Determination of the pressure that yields a target maximum atomic spin moment in Co2Ir (I4/mmm)

At which pressure does the maximum atomic spin moment of Co2Ir (I4/mmm) attain 1.441 μB, within a tolerance of 0.005 μB? This question is addressed by PBEsol calculations in VASP 6.6.1. The set of settings at which runs were possible comprises 0, 2.5, 5 and 10 GPa and no others.

A first calculation is made at 2.5 GPa, giving 1.415 μB. The first value is below the target, and a single point cannot show the trend. A run at 10 GPa therefore follows, giving 1.346 μB. A linear estimate based on the last two runs places the target near −0.3 GPa. The closest available setting is 0 GPa, which yields 1.438 μB. The value thus meets the target of 1.441 μB within the stated tolerance, and the search ends here after three runs.